Which of 10 single layers has an electron affinity of 5.204 eV, within 0.070 eV? We calculate the electron affinity for one candidate at a time with optB88-vdW in CP2K. Before these calculations, we relax all crystal structures with r2SCAN+D3(BJ). Earlier calculations give the band gap of each candidate, as listed below.

\begin{tabular}{lr}
\hline
candidate & band gap (eV) \\
\hline
Ga5InTe6 & 1.41 \\
BiBr3 & 2.95 \\
HfS2 & 1.41 \\
AgNO2 & 1.14 \\
InSe & 1.54 \\
ZrHf2Te2S4 & 0.61 \\
ZrHf2Se4S2 & 0.84 \\
Sb2S2O & 1.95 \\
ZrHfSn2S8 & 1.36 \\
SiP & 1.99 \\
\hline
\end{tabular}

For single layers, earlier results indicate that the band gap and the electron affinity mostly move in opposite directions. The search therefore picks candidates by their band gap.

The first candidate is SiP, with an electron affinity of 4.059 eV. Since the value is too low, the next choice is ZrHf2Se4S2, with a smaller band gap of 0.84 eV. The calculation returns 5.265 eV. This crystal is the one the search looks for, so the search ends here.